The question here is the biaxial strain in its plane at which GeSn3Se7S (single layer) attains a band gap of 1.131 eV, within 0.007 eV, and it is answered by calculations with HSE06+D3(BJ) in VASP. Structural relaxation preceded these calculations and was done with PBEsol. Runs could be performed at -1, 0, +1 and +2 % and at no other settings.

The search begins at +1 %, which gives 1.225 eV.

This is too high, and one run does not show which way to go, so a second run is made at +2 %. It gives 1.268 eV.

By a linear estimate from the last two runs, the target lies at about -1.2 %. At -1 %, the nearest setting available, the value is 1.131 eV.

That result is within the tolerance, and no further runs were needed.